# A crystal with a chosen minimum direct gap among crystals that contain magnesium

You wanted to know which of the 11 crystals that contain magnesium has a minimum direct gap of 1.41 eV, within 0.10 eV. Since the minimum direct gap has to be calculated for one candidate at a time, I ran them one after another with revTPSS in VASP 6.6.1.

The following table gives the mean nearest-neighbour distance of all the candidates, as found in earlier calculations.

| candidate | mean nearest-neighbour distance (Å) |
|---|---|
| MgZn2O3 (R3) | 1.98 |
| NaMgAs (P4/nmm) | 2.79 |
| Mg2SiO4 (spinel) | 1.79 |
| Mg2SnO4 (spinel) | 2.02 |
| Mg4Se3S (R3m) | 2.53 |
| Mg2ZrTiO6 (P4/mmm) | 2.09 |
| MgCN2 (R-3m) | 1.47 |
| NaMgSb (P4/nmm) | 3.00 |
| KMgAs (P4/nmm) | 2.97 |
| Mg4Si2GeSnN8 (P1) | 1.86 |
| KMgBi (P4/nmm) | 3.23 |

Since earlier results for crystals that contain magnesium show that a larger mean nearest-neighbour distance mostly comes with a smaller minimum direct gap, I let this guide the choice.

The search began with Mg4Se3S, at 2.88 eV. Being too high, the result pointed to a crystal with a larger mean nearest-neighbour distance. That was NaMgSb, at 3.00 Å, with a result of 1.23 eV. On a straight line through the previous two points the target falls at a mean nearest-neighbour distance of about 2.95 Å. Taking the nearest candidate left, KMgAs (2.97 Å), gave 1.43 eV. That matches 1.41 eV, so this crystal is the one the search was after.